### Zn4CdS5 (P3m1): locating the biaxial strain in the (0001) plane that yields a chosen mean nearest-neighbour distance

The aim is to find the biaxial strain in the (0001) plane that brings the mean nearest-neighbour distance of Zn4CdS5 (P3m1) to 2.339 Å, within a tolerance of 0.001 Å. The calculations are carried out with SevenNet-l3i5+D3(BJ) in SevenNet 0.13.0. Only the settings -2, -1, 0, +1 and +2 % were available for the calculations.

Starting at 0 %, the calculation yielded 2.349 Å. Given that stretching a crystal usually moves its atoms apart, a value that is too high indicates on which side the next setting should lie. Accordingly, −2 % was chosen and gave 2.339 Å. The result agrees with the target of 2.339 Å within the tolerance, so no further runs are needed. The search took two runs.